Searching crystals that contain titanium for a wanted density

Our aim was to find a candidate among 11 crystals that contain titanium with a density within 0.30 g/cm³ of 6.82 g/cm³. The calculations were done one crystal at a time in VASP with TPSS. Here is the mean atomic mass of each candidate, which is known before the search starts.

```
candidate           mean atomic mass (u)
TiAl3 (Cu3Au type)                    32
TiMoGe (P3m1)                         72
TiSiO4 (Imm2)                         23
TiWSi4 (Amm2)                         57
TiTaC2 (P4/mmm)                       63
Ti3RuOs2 (P-3m1)                     104
TiAlPtRu (P4mm)                       93
BaSrHfTiO6 (F-43m)                    55
TiPt (CsCl type)                     121
BaSrZrTiO6 (Pmm2)                     46
Ti6O (P-31m)                          43
```

For crystals that contain titanium, a higher mean atomic mass usually goes along with a higher density, based on earlier results. This helped us choose the next candidate. The first candidate is TiAl3, and its density comes out as 3.46 g/cm³. This is too low, so next we tried a crystal with a higher mean atomic mass: TiTaC2, whose mean atomic mass is 63 u. It gives 9.80 g/cm³. The linear estimate from the last two results is a mean atomic mass of about 48 u. We chose BaSrZrTiO6, the nearest of those left at 46 u, and got 5.58 g/cm³. A linear estimate based on the last two results gives a mean atomic mass of about 51 u. Of the remaining crystals, BaSrHfTiO6 is closest at 55 u, and its result is 6.80 g/cm³. So this is the crystal we were looking for.